## Density across crystals that contain niobium: a targeted search

The question is which of 11 crystals that contain niobium reaches a density of 9.258 g/cm³ to within 0.400 g/cm³. Candidates are calculated one after another with SCAN in VASP 6.6.1. Known mean atomic mass of the candidates:

```
candidate  structure  mean atomic mass (u)
NbVP2           Imm2                  51.4
NbTe4         P4/mcc                 120.7
Nb4W5          P-3m1                 143.4
TaNb          P4/mmm                 136.9
Nb2W2Mo       I4/mmm                 129.9
CaNbAsO6        P312                  33.8
NbVC            P3m1                  52.0
NbCrW2C4        Pmm2                  70.1
TiNbSi2         Pmmm                  49.2
LiNbO3        P4/mbm                  29.6
NbW        CsCl type                 138.4
```

For crystals that contain niobium, previous results show that the density is mostly higher where the mean atomic mass is higher. The next candidate is chosen with this in mind.

1. The first candidate is LiNbO3, and its density comes out at 4.249 g/cm³.
2. Since the value lies below the target, NbCrW2C4 is chosen for its higher mean atomic mass of 70.1 u. Its result is 11.477 g/cm³.
3. Estimate (straight line through the last two results): mean atomic mass about 57.7 u. Nearest remaining: NbVC (52.0 u). Result: 6.946 g/cm³.

No crystal was found to meet the target of 9.258 g/cm³. According to the rule governing the search and the values obtained so far, the required mean atomic mass lies between 52.0 u and 70.1 u, and none of the untried candidates lies within that span. Closest recorded value: 11.477 g/cm³, for NbCrW2C4.